The search covers 13 crystals with the rock-salt structure, with an elastic constant C12 of 115.26 GPa, within 4.00 GPa, as the aim. One candidate at a time is calculated with PET-OMat-S in UPET.

The table below lists the volume per atom of every candidate, taken from earlier calculations.

```
candidate,volume per atom (Å³)
KF,19.9
SmO,15.2
CdTe,28.9
CoO,9.9
NbN,11.1
PbO,18.2
LaN,18.7
ZnSe,19.5
CdSe,23.7
CoH,6.3
YAs,24.8
SnSe,27.8
AlAs,18.7
```

The choice is guided by earlier results for crystals with the rock-salt structure, in which the elastic constant C12 is mostly lower where the volume per atom is larger.

The search starts with YAs, which gives 23.72 GPa. Since the result is too low, CoO is taken next, with its smaller volume per atom of 9.9 Å³. It gives 114.58 GPa. With this value inside the tolerance, the search is complete after two runs.